We determine the share of Si replaced by Sn at which the lattice parameter a of NiSi (P2_13) reaches 4.66 Å within 0.01 Å, using MACE-MPA-0 calculations in MACE. Calculations are available only at the following settings: 0, 6.25, 12.5 and 25 %.

The search starts at 0 %, giving 4.48 Å. An extreme setting was tried first. Its result was too low, which leaves only the settings on one side of it. Of these, 6.25 % is run next and gives 4.52 Å.

A straight line through the last two runs reaches the target at about 28.1 %. The nearest available setting, 25 %, gives 4.66 Å. As this is within tolerance of the target value, no further runs are needed.